This brief records a search among 11 crystals that contain copper for a Debye temperature of 174.4 K (tolerance 6.0 K). Each candidate is calculated in turn with UPET at the PET-MAD-S 1.6 level. The table below gives the known mean atomic mass for every candidate.

| candidate | mean atomic mass (u) |
|---|---|
| GaCuTe2 (R3m) | 97.12 |
| Tl2CuAgTe4 (I-4) | 136.32 |
| Cu3AuSn4 (P-3m1) | 107.81 |
| Cu2AgSn (Pm) | 88.42 |
| BaSrCu2S2F2 (P4mm) | 56.77 |
| NaCuSi (P6_3/mmc) | 38.21 |
| Rb5CuSe3 (P-62m) | 80.87 |
| CuAuSn2 (P-3m1) | 124.48 |
| Cu4SbAs (P4mm) | 75.14 |
| AlCuO2 (P6_3/mmc) | 30.63 |
| Cu4IBr3 (P-43m) | 77.60 |

The selection is guided by a trend seen in earlier results for crystals that contain copper: those with a higher mean atomic mass tend to have a lower Debye temperature.

The first candidate is Rb5CuSe3, with a Debye temperature of 131.6 K.

Since the value falls short of the target, the next candidate has a lower mean atomic mass. This is Cu4SbAs (75.14 u), which yields 211.1 K.

Since the value exceeds the target, the next candidate has a higher mean atomic mass. This is Cu4IBr3 (77.60 u), which yields 173.2 K.

Since the value is sufficiently close to the target of 174.4 K, this is the crystal that was being looked for. The search required three runs.